The question was which strain along [010] under uniaxial stress brings the mean nearest-neighbour distance of Fe5Ni3 (C2) to 2.4494 Å, give or take 0.0004 Å. I answered it with PET-OMat-S runs in UPET. We can only run it at -4.5, -3, -1.5 and 0 %.

The starting point was -4.5 %, which gave 2.4557 Å. The first run used a setting at one end of the range, and its value was too high. So only settings on one side are left. Next I tried -1.5 %. It gives 2.4493 Å. This lies within the tolerance of the target. The search took two runs.